Which of 11 crystals of space group R3 has a minimum direct gap of 2.16 eV, to within 0.10 eV? We calculate the minimum direct gap with vdW-DF-C09 in SIESTA 5.4.2, one candidate at a time.

Below is the formation energy of each candidate, taken from earlier calculations.

```
candidate  formation energy (eV/atom)
KV2HO6                        -2.2029
ScAlBi2O6                     -2.3121
Li2TaSbO6                     -2.3257
V2AgHO6                       -1.8399
NaV2HO6                       -2.1723
Li2TaNbO6                     -2.8895
Ru4Si3Ge                      -0.5219
Ge3Sn3N8                      -0.0118
Na2TaNbO6                     -2.9045
Na2NbBiO6                     -2.0268
V2CuHO6                       -1.9037
```

Earlier results for crystals of space group R3 show that those with a higher formation energy mostly have a smaller minimum direct gap. We use this to guide the choice. Starting with Na2NbBiO6, we obtain 1.21 eV. This is too low, so we turn to a crystal with a lower formation energy: Li2TaNbO6, whose formation energy is -2.8895 eV/atom. It gives 3.44 eV. A linear estimate from the last two results points to a formation energy of about -2.3943 eV/atom. Of those left, Li2TaSbO6 is nearest at -2.3257 eV/atom. It gives 2.98 eV. Too high, then, and so the next candidate should have a higher formation energy. We take NaV2HO6 (-2.1723 eV/atom) and find 2.21 eV. That is close enough to the target of 2.16 eV, so this crystal is our answer.